Among 12 crystals of space group R-3m that contain cobalt, we seek a density of 8.26 g/cm³, allowing a deviation of 0.30 g/cm³. Calculations with PET-OMat-S in UPET 0.3.1 proceed one candidate at a time.

The table below gives the known mean atomic mass of each candidate.

\begin{tabular}{lr}
\hline
candidate & mean atomic mass (u) \\
\hline
CoAgW4 & 150.4 \\
Fe2Co4SiPb & 72.8 \\
AlCo3SnS2 & 55.2 \\
FeCoC4 & 27.1 \\
TiNbCo4 & 62.8 \\
Fe4Co & 56.5 \\
CoPtO2 & 71.5 \\
Mn2Fe3Co3 & 56.8 \\
Li4MnCo3O8 & 24.2 \\
FeCo2Ni4 & 58.4 \\
Co3Cu4 & 61.6 \\
TaCo3 & 89.4 \\
\hline
\end{tabular}

Earlier results for crystals of space group R-3m that contain cobalt show that those with a higher mean atomic mass mostly have a higher density. This guides the choice of candidates. For CoAgW4, our first candidate, the calculation yields 15.20 g/cm³. The value lies above the target. We therefore choose CoPtO2, with a lower mean atomic mass of 71.5 u, and obtain 11.32 g/cm³. We are above the target and move to FeCoC4, whose mean atomic mass of 27.1 u is lower. This gives 5.74 g/cm³. From a linear estimate through the last two points, the target requires a mean atomic mass near 47.2 u. The nearest remaining candidate is AlCo3SnS2, at 55.2 u, which gives 6.25 g/cm³. This result is too low, so we turn to a crystal with a higher mean atomic mass: TiNbCo4, whose mean atomic mass is 62.8 u. It gives 8.37 g/cm³. This is the crystal the search looks for, and the search ends after five runs.